For MoGe2 (I4/mmm), the biaxial strain in the (001) plane was sought at which the Fermi velocity equalled 4.187 ×10⁵ m/s to within 0.010 ×10⁵ m/s. The runs used PBEsol in CP2K 2026.2. Only the settings -1, -0.5, 0, +0.5 and +1 % were available for the runs.

The search began at 0 %, which gave 4.054 ×10⁵ m/s. The result was too low. With only one point, the direction was unknown, so -1 % was tried next, and it gave 4.182 ×10⁵ m/s. The tolerance was met at this point, and the search ended.